Screening crystals that contain arsenic for a given minimum optical phonon frequency

We search 10 crystals that contain arsenic for a minimum optical phonon frequency of 91 cm⁻¹, within 1 cm⁻¹. Each candidate is calculated in turn with PW91 in GPAW. For each candidate, the mean nearest-neighbour distance is known from earlier work. The table collects these results.

```
candidate         mean nearest-neighbour distance (Å)
Ga3As2P (Imm2)                                 2.4329
AlBAs2 (R3m)                                   2.1979
Al2AsP (R3m)                                   2.4093
GaInAsP (Pmm2)                                 2.4895
GaAs (wurtzite)                                2.4916
Al4SbAs3 (P-43m)                               2.5196
GaInAsP (P3m1)                                 2.5111
In2AsP (P-4m2)                                 2.6098
BAs (wurtzite)                                 2.0786
GaInAs2 (P-4m2)                                2.5535
```

Earlier work on crystals that contain arsenic shows a trend. A larger mean nearest-neighbour distance mostly comes with a lower minimum optical phonon frequency. The next candidate is chosen with this in mind.

The first candidate is GaAs. Its minimum optical phonon frequency comes out at 55 cm⁻¹.

Since the result is too low, AlBAs2 comes next. Its mean nearest-neighbour distance of 2.1979 Å is smaller. The calculation gives 90 cm⁻¹.

This is the crystal that was looked for. The search took two runs.